For ZnS (zinc blende) I look for the share of Zn replaced by Cd that brings the Poisson's ratio to 0.345 within 0.003. The runs are PBEsol calculations done in Quantum ESPRESSO 7.5. The available settings are limited to 0, 25, 50, 75 and 100 %. No other settings can be run.

A first calculation at 25 % yields 0.331. Too low. To find the direction I need a second point, and at 75 % I obtain 0.357.

On a straight line through the last two runs the target lies at about 52 %, so I go to 50 %, the nearest setting on offer. It gives 0.346. So 50 % is the answer, with 0.346, reached in three runs.